## Finding the pressure that gives a target density for CuAu2Sn (Heusler)

Question: at what pressure does the density of CuAu2Sn (Heusler) reach 13.619 g/cm³, within 0.050 g/cm³? I answered this with r2SCAN calculations in VASP 6.6.1. The setting can only take the values 0, 2, 4 and 6 GPa.

The initial calculation at 0 GPa gives 13.484 g/cm³. Current result: too low. Pressure raises the density, so the correction points one way, and 4 GPa is the next run. It gives 13.950 g/cm³. A straight line through the last two runs hits the target at about 1.2 GPa. The nearest available setting is 2 GPa, which gives 13.727 g/cm³. Result: no match. The neighbouring settings 0 GPa and 2 GPa straddle 13.619 g/cm³, and neither is within the tolerance. 2 GPa is nearest, at 13.727 g/cm³, and a linear estimate between them places the target at about 1.1 GPa.